This section searches for the share of Si replaced by Ge that gives FeSi (P2_13) a maximum instantaneous d-shell moment of 1.621 μB, with a tolerance of 0.008 μB. All runs use PBEsol+DMFT, as implemented in w2dynamics. Before these calculations, all structures had been relaxed with r2SCAN. DMFT describes the paramagnet at 600 K. The available settings are limited to 0, 12.5, 50, 75 and 100 %.

At 12.5 %, the first run yields 1.640 μB. This exceeds the target. A second run at 0 % is needed to find the direction, and it gives 1.621 μB. The target value 1.621 μB is reached within the tolerance, which ends the search.